Screening films that contain zinc for a specified surface energy

This record addresses the following question: which of 11 films that contain zinc has a surface energy of 1.36 J/m², within 0.04 J/m²? The surface energy is calculated for one candidate at a time with MACE-MPA-0+D3(BJ) in MACE. Each candidate's mean nearest-neighbour distance has already been calculated. The values are given in the table below.

```
candidate       crystal structure    film  mean nearest-neighbour distance (Å)
Zn2NCl(010)                Pna2_1   7.3 Å                                 2.00
ZnS(110)              zinc blende   5.8 Å                                 2.29
MgZnPI(11-20)                P3m1   8.5 Å                                 2.41
ZnGeN2(11-20)                 R3m   6.4 Å                                 1.85
MgZn4O5(110)               I4/mmm   6.4 Å                                 2.13
MgZnSeS(11-20)               P3m1   4.0 Å                                 2.34
ZrZnO3(11-20)                 R3c   7.9 Å                                 1.99
ZnSe(11-20)                   R3m  10.0 Å                                 2.42
ZnSe2(110)                   Pa-3   8.8 Å                                 2.44
MgZnTe2(11-20)                R3m   4.4 Å                                 2.63
MgZn3O4(11-20)               P3m1   4.9 Å                                 1.93
```

The search draws on a tendency seen in earlier results for films that contain zinc, where those with a larger mean nearest-neighbour distance mostly have a lower surface energy. The first candidate is MgZn4O5(110), with a surface energy of 1.11 J/m². Since the result is below target, ZrZnO3(11-20) is chosen for its smaller mean nearest-neighbour distance of 1.99 Å. It gives 1.32 J/m². As the result falls within the tolerance, this crystal is the one the search was for.